## On the biaxial strain in the (001) plane required for a given band gap of CaMg2CdSe4 (Cm)

For CaMg2CdSe4 (Cm), the biaxial strain in the (001) plane is sought at which the band gap comes to 2.376 eV, within 0.010 eV. Each run is a calculation with r2SCAN in GPAW. The set of settings at which calculations were possible is limited to 0, +1, +2 and +3 %.

The starting point is 0 %, for which the calculation returns 2.484 eV. A value that is too high at an extreme setting leaves only one direction open. Accordingly, +1 % was examined next, and it gave 2.453 eV. On a linear estimate from the last two points, the target should be reached at roughly +3.5 %. At +3 %, the nearest setting available, the calculation gives 2.285 eV. The last two results, joined by a straight line, indicate a setting of about +1.9 %. The next run uses the closest available value, +2 %, and gives 2.371 eV. The result is therefore within the tolerance, and the search concludes.